One at a time, 16 crystals that contain zinc are calculated with SevenNet-0 in SevenNet until one reaches a volume per atom of 31.19 Å³, within 0.80 Å³. The mean atomic mass is already known for every candidate:

| candidate | mean atomic mass (u) |
|---|---|
| MgZnGe4O10 (Amm2) | 33.76 |
| MgZn2O3 (C222_1) | 33.84 |
| Zn5HgTe6 (Cm) | 107.76 |
| ZnIn2SiO6 (P4/mmm) | 41.91 |
| ZnF2 (P4_2/mnm) | 34.46 |
| Zn2Hg2Te3Se (Pm) | 124.21 |
| Zn3In2GeO8 (Cm) | 44.74 |
| Ca2ZnF6 (Immm) | 28.84 |
| Eu2ZnSe3 (I4/mmm) | 101.04 |
| ZnSnO2 (Pmmn) | 54.02 |
| ZnAl4CdO8 (F-43m) | 29.55 |
| Zn3CdSe4 (P3m1) | 78.05 |
| ZnCdTe2 (P3m1) | 108.25 |
| MgTi2ZnO6 (R3) | 28.14 |
| ZnNiTe2 (P-3m1) | 94.82 |
| SrZnSi2O6 (C2/c) | 30.52 |

Earlier results for crystals that contain zinc show that a higher mean atomic mass mostly goes with a larger volume per atom. This guides the choice.

The search starts with MgZnGe4O10, which gives 11.08 Å³.

Below the target. Next is Zn2Hg2Te3Se, whose mean atomic mass is higher at 124.21 u, giving 31.56 Å³.

The search ends here. This crystal meets the target of 31.19 Å³.